Among 11 films with (11-20) faces, which reaches an ionisation energy of 6.7 eV to within 0.2 eV? Calculations with GPAW at the HSE06@PBE level, one crystal at a time, decide it. Relaxation of the structures was done earlier with PBE.

The table lists the band gap of each candidate, taken from earlier calculations.

| candidate | crystal structure | film | band gap (eV) |
|---|---|---|---|
| CsRbI2(11-20) | R-3m | 10.8 Å | 4.325 |
| ZnCdHgS3(11-20) | P3m1 | 4.1 Å | 2.842 |
| MgCdTe2(11-20) | P3m1 | 9.3 Å | 2.673 |
| Al2InN3(11-20) | – | 10 Å, In at the surface | 2.157 |
| CsBiF6(11-20) | R-3 | 8.2 Å | 5.188 |
| HfAl2CdO6(11-20) | P-3m1 | 5.1 Å | 3.985 |
| Pb2TeSe(11-20) | R-3m | 9.0 Å | 1.495 |
| Ge2SnTe2Se(11-20) | P3m1 | 6.3 Å | 0.996 |
| AlInAsP(11-20) | R3m | 4.1 Å | 2.631 |
| CaClF(11-20) | P6_3/mmc | 3.9 Å | 7.334 |
| AlGaInP3(11-20) | P3m1 | 6.0 Å | 1.305 |

Earlier results for films with (11-20) faces show that those with a larger band gap mostly have a higher ionisation energy, which guides the choice.

The search begins with Ge2SnTe2Se(11-20), at 5.1 eV.

Since the value is too low, we pick AlInAsP(11-20) with its larger band gap (2.631 eV) and obtain 6.0 eV.

A linear estimate from the last two results points to a band gap near 3.903 eV, so we take HfAl2CdO6(11-20) (3.985 eV), the nearest remaining, and get 7.0 eV.

By a straight line through the last two results, the target lies at a band gap of about 3.579 eV. The closest remaining crystal, ZnCdHgS3(11-20) (2.842 eV), gives 6.6 eV.

The result is within tolerance, so this is the crystal sought, and the search ends after four runs.